Finding the pressure that gives NbW2MoS8 (P3m1) a chosen lattice parameter a

We want to find the pressure at which NbW2MoS8 (P3m1) has a lattice parameter a of 3.1835 Å, with a tolerance of 0.0020 Å. To do this, we run PBE+D3(BJ) calculations in VASP 6.6.1 at several settings. Keep in mind that the search is limited to the settings 0, 1, 2 and 4 GPa, because runs can only be carried out at these.

A first run at 1 GPa returns 3.1780 Å.

The result so far is too low. Since pressure usually shortens the lattice parameters, the next setting should lie on the side that corrects this, so we ran 0 GPa, which gave 3.1874 Å.

Neither 0 GPa nor 1 GPa gives a result within the tolerance, although the target of 3.1835 Å lies between them and they are neighbours among the available settings. We therefore take 0 GPa as the closest, with 3.1874 Å. If the result changed linearly between the two, the target would be reached at about 0.4 GPa.